### Locating the strain along [001] under uniaxial stress at which BaTiO3 (cubic perovskite) attains a prescribed volume per atom

The question here is at which strain along [001] under uniaxial stress the volume per atom of BaTiO3 (cubic perovskite) reaches 13.492 Å³, within 0.010 Å³, and calculations with PBE in CP2K 2026.2 are used to answer it. Only the settings 0, +1.5, +3 and +4.5 % are open to calculation, which means that the value in question has to be located within this fixed set.

Starting at +3 %, one obtains 13.385 Å³. It is known that stretching a crystal usually gives it more volume. With the current value too low, this fixes the side on which the search must continue, and the run with +4.5 % returned 13.488 Å³. With this value inside the tolerance, the search comes to an end.